The aim is to establish, by PBEsol calculations in VASP, the share of Ga replaced by In at which the lattice parameter a of GaCuO2 (R-3m) equals 3.260 Å to within 0.020 Å. Only the settings 0, 33.3, 66.7 and 100 % are available for calculation.

At 0 % the result is 2.974 Å.

Because the first setting was at the edge of the range and its value was too low, the remaining settings all lie in one direction. 66.7 % follows and returns 3.196 Å.

A straight line through the last two runs reaches the target at about 86 %. The nearest available setting is 100 %, which gives 3.310 Å.

The target of 3.260 Å falls between the results for the neighbouring settings 66.7 % and 100 %. Neither is within tolerance, so the search closes with no setting found. The best available is 100 % at 3.310 Å, and a straight-line estimate puts the target near 85 %.